Which biaxial strain in the (001) plane gives CoNi2PtSi4 (Pm) a volume per atom of 12.612 Å³, to a tolerance of 0.020 Å³? Runs with LDA in VASP 6.6.1 settle the question. Only the settings -1.2, 0, +1.2 and +2.4 % may be used for the runs.

The search begins at -1.2 %, which gives 12.153 Å³. The search has so far produced a value that is too low. Because stretching a crystal usually gives it more volume, it proceeds to +1.2 %, where the result is 12.464 Å³. Drawing a straight line through the two latest results gives roughly +2.3 %. The run is made at +2.4 %, the nearest available, and returns 12.613 Å³. The search concludes at +2.4 %, where the value of 12.613 Å³ satisfies the target of 12.612 Å³, after three runs.